**Finding the thickness of a film with (11-20) faces that gives Si2GeC (R3m) a set mean nearest-neighbour distance**

At which thickness of a film with (11-20) faces does Si2GeC (R3m) reach a mean nearest-neighbour distance of 2.0177 Å, within 0.0007 Å? PBEsol calculations in GPAW answer this. Runs can be made at 5, 6.7, 8.4 and 10 Å only.

First, at 5 Å, the result is 1.9989 Å.

With the extreme setting the value is too low, which leaves settings on one side only. 6.7 Å comes next and gives 2.0056 Å.

Still short of the target, so the next run goes further, to 8.4 Å, and gives 2.0179 Å.

This lies within the tolerance. Done after three runs.